This section describes a search for the biaxial strain in the (0001) plane that brings the density of Ti4CrN5 (R-3m) to 5.423 g/cm³, within a tolerance of 0.005 g/cm³. All runs used PBE in Quantum ESPRESSO 7.5. Only the settings 0, +0.5, +1 and +1.5 % are accessible in these calculations.

Starting at 0 %, we obtain 5.529 g/cm³. Our value is too high. We know that stretching a crystal usually lowers its density, so the next setting to try is +0.5 %, and it yields 5.493 g/cm³. Fitting a straight line to the last two points gives an estimate of about +1.47 %. The next run is at the nearest available setting, +1.5 %, and gives 5.423 g/cm³. This is within the tolerance, so the search is complete.